Which share of Te replaced by Se gives ZrTe (NiAs type) the wanted lattice parameter c

To find the share of Te replaced by Se at which the lattice parameter c of ZrTe (NiAs type) is 7.518 Å, within 0.030 Å, I ran a series of calculations with PBEsol in GPAW 26.7.0. I should add that I can only run the calculations at 0, 33.3, 50, 83.3 and 100 % and at nothing in between.

The first setting was 83.3 %, with a result of 7.450 Å.

It was too low, and without a second point I had no idea which way to go, so I ran 33.3 % as well, giving 7.673 Å.

Because the target falls between the values at 33.3 % and 83.3 %, the obvious next setting was 50 %, which gave 7.596 Å.

No setting reached the target in the end. 50 % and 83.3 % are neighbours among the available settings, and 7.518 Å lies between their results, yet neither result falls within the tolerance. The closer of the two is 83.3 %, with 7.450 Å, and a straight line between them reaches the target at about 68 %.